**Picking one of the crystals of the CsCl type by its transverse speed of sound**

I looked for a crystal among 10 crystals of the CsCl type whose transverse speed of sound is 2.246 km/s to within 0.040 km/s, computing one at a time with r2SCAN in VASP.

Previous calculations provide the mean nearest-neighbour distance for each candidate, listed below.

| candidate | mean nearest-neighbour distance (Å) |
|---|---|
| FeSi | 2.3626 |
| HfCo | 2.7384 |
| LaMg | 3.4454 |
| YHg | 3.2091 |
| SnTe | 3.3663 |
| YMg | 3.3011 |
| NbMo | 2.7974 |
| ThP | 3.0807 |
| LaIn | 3.4278 |
| NbW | 2.7971 |

Earlier results for crystals of the CsCl type show that a larger mean nearest-neighbour distance mostly goes with a lower transverse speed of sound, which guides the choice here. First candidate FeSi, result 4.359 km/s. Since the value is too high, the next candidate is YMg, whose mean nearest-neighbour distance is larger (3.3011 Å). Result: 2.841 km/s. Above the target. A larger mean nearest-neighbour distance is tried with LaMg (3.4454 Å), which gives 2.228 km/s. This crystal fits, so the search stops.